The aim is to find, among 8 films that contain indium, one with a band gap of 0.715 eV within 0.030 eV. Candidates are calculated one after the other with PBEsol in VASP 6.6.1. The following table gives each candidate with its mean nearest-neighbour distance, taken from earlier calculations.

```
candidate         crystal structure                    film  mean nearest-neighbour distance (Å)
In3Ru(001)                 P4_2/mnm                  10.8 Å                                2.663
InAs(11-20)                wurtzite                  12.9 Å                                2.617
InCuSe2(11-20)                  R3m                   8.2 Å                                2.419
Ga2In3As2P3(010)               Imm2                   8.2 Å                                2.458
LiInSn(110)            half-Heusler                   9.4 Å                                2.865
Ti2In3N5(110)                     –  8 Å, Ti at the surface                                2.112
In2O3(100)                     C2/m                  17.4 Å                                2.090
InAgGe2O6(11-20)                R-3                   7.8 Å                                1.874
```

The choice is guided by earlier results for films that contain indium, in which a larger mean nearest-neighbour distance mostly coincides with a smaller band gap.

Starting with InAgGe2O6(11-20), the result is 0.989 eV.

This is too high, so a crystal with a larger mean nearest-neighbour distance is next: In2O3(100), with a mean nearest-neighbour distance of 2.090 Å. It gives 0.744 eV.

This crystal meets the target of 0.715 eV within the tolerance, and the search stops.